## Which of the crystals of four elements came closest to the wanted density

Which of 13 crystals of four elements had a density of 4.23 g/cm³, within 0.10 g/cm³? To find out, we calculated the density of one candidate at a time, using PBEsol in VASP.

The mean atomic mass of each candidate was known beforehand and is listed below.

```
candidate    structure  mean atomic mass (u)
Co2PtRuSi8        P2/m                 53.22
Al6Sb3As2P          Cm                 59.00
YScAlN3           Imm2                 33.81
ZrHfSeO3          Pmm2                 66.11
MgZn5Al4N8          C2                 31.73
In3Au2PdSn6         Cm                129.76
CaCr2AsP          I4mm                 49.99
CaZnCdSb2         P3m1                 92.28
Mg2Zn4Te3S3       P3m1                 65.76
Zn3Cd3Te5Se         Cm                104.20
CuH2ClO           Cmcm                 23.40
Y2Sc3AlN6         C2/m                 35.31
NaAgH2S2            Pm                 32.83
```

Among crystals of four elements, a higher mean atomic mass had mostly gone together with a higher density in earlier results. This pattern helped us decide which candidate to try.

The search started with In3Au2PdSn6. The calculation gave 8.66 g/cm³.

The result was above the target. We therefore picked Y2Sc3AlN6, with a lower mean atomic mass of 35.31 u, and got 4.96 g/cm³.

This was too high, so next we chose a crystal with a lower mean atomic mass: CuH2ClO, whose mean atomic mass is 23.40 u. It gave 3.38 g/cm³.

From a linear estimate through the last two points, the target lay near a mean atomic mass of 29.81 u. The nearest candidate left was MgZn5Al4N8, with 31.73 u. Its result was 4.17 g/cm³.

The value lay within the tolerance, so this crystal was the one, and the search was complete after four runs.